The question is at which strain along [0001] under uniaxial stress the volume per atom of Al3Ga2As2P3 (R3m) reaches 22.12 Å³, within 0.01 Å³. Calculations with MACE-MPA-0 in MACE answer it. Runs are available only at 0, +0.75, +1.5 and +2.25 %.

At 0 %, the first run gives 21.85 Å³. So far the result is too low. Because stretching a crystal usually gives it more volume, the search moved to +0.75 %. That run gave 21.93 Å³. From a straight line through the last two runs, the target lies at about +2.53 %. At +2.25 %, the nearest setting, the result is 22.12 Å³. The target of 22.12 Å³ is reached within the tolerance. The search ends here after three runs.